**Target density for MgF2 (rutile) and the pressure that yields it**

For MgF2 (rutile), the pressure is changed until the density comes to 3.261 g/cm³, within 0.010 g/cm³. Method: PBEsol. Program: Quantum ESPRESSO 7.5. Runs are available only at 0, 2.5, 5, 7.5 and 10 GPa.

The search starts at 7.5 GPa. The result is 3.368 g/cm³. Current value: too high. It is known that pressure raises the density. That points to 2.5 GPa, which gives 3.231 g/cm³. Since the target falls between the runs at 2.5 GPa and 7.5 GPa, 5 GPa is tried next. It gives 3.301 g/cm³. No available setting hits 3.261 g/cm³. Between 2.5 GPa and 5 GPa the result crosses the target, but both ends fall outside the tolerance. Nearest: 2.5 GPa, 3.231 g/cm³. Straight-line estimate: about 3.6 GPa.